**Setting the strain along [001] under uniaxial stress for a given density of Mn3ZnF8 (P-42m)**

The density of Mn3ZnF8 (P-42m) is to be brought to 4.638 g/cm³, within 0.004 g/cm³, by choice of the strain along [001] under uniaxial stress. Runs at several settings are calculated with PBEsol in GPAW 26.7.0. Runs may be carried out at -2.4, -1.2, 0, +1.2 and +2.4 %, and at no other settings.

The first run is made at 0 %, and 4.598 g/cm³ is obtained.

Because stretching a crystal usually lowers its density, a value that is too low indicates on which side the next setting should lie. The setting -2.4 % was taken and yielded 4.638 g/cm³. Since the tolerance is satisfied, the search stops at this point, after two runs.